## Finding a target surface energy among films with (10-11) faces that contain germanium

Among 8 films with (10-11) faces that contain germanium, I searched for a surface energy of 1.283 J/m² within 0.050 J/m², running PET-OMat-S in UPET for one candidate at a time.

Known mean nearest-neighbour distances from earlier calculations, per candidate:

```
candidate           crystal structure    film  mean nearest-neighbour distance (Å)
VCo6Ge6(10-11)                 P6/mmm  11.2 Å                               2.4034
NbCo6Ge6(10-11)                P6/mmm   3.7 Å                               2.3230
GeBi2Te2Se2(10-11)               R-3m  10.7 Å                               2.7881
TiCo6Ge6(10-11)                P6/mmm   3.8 Å                               2.3193
NbFe6Ge6(10-11)                P6/mmm  11.5 Å                               2.4752
LiFe6Ge4(10-11)                  R-3m   8.4 Å                               2.4362
CaAl2Ge2(10-11)                 P-3m1  13.0 Å                               2.6263
GeSb2Te4(10-11)                  R-3m  11.0 Å                               2.8495
```

Among films with (10-11) faces that contain germanium, a larger mean nearest-neighbour distance has mostly gone with a lower surface energy in earlier results, so the search uses that.

Starting with TiCo6Ge6(10-11), the surface energy comes out as 1.345 J/m².

Too high, so next a crystal with a larger mean nearest-neighbour distance: NbCo6Ge6(10-11) (2.3230 Å), which gives 1.311 J/m².

This crystal meets the target within the tolerance. Total: two runs.